Finding the strain along [1-100] under uniaxial stress that gives Hf4Te3Se3S2 (P3m1) its wanted mean nearest-neighbour distance

Calculations with PBE+D3(BJ) in VASP tell us at which strain along [1-100] under uniaxial stress the mean nearest-neighbour distance of Hf4Te3Se3S2 (P3m1) equals 2.6736 Å within 0.0002 Å. The available runs use -2, -1, 0, +1 and +2 %, and nothing lies in between.

A first run at -1 % returns 2.6656 Å.

At this point the value is too low. The next run uses 0 %, because stretching a crystal usually moves its atoms apart, and it gives 2.6724 Å.

The value moves toward the target without reaching it. A run further on, at +1 %, returns 2.6730 Å.

A linear estimate gives about +2.0 %. Since +2 % is the nearest available setting, we run it and get 2.6736 Å.

This lies within the tolerance, so the search stops after four runs.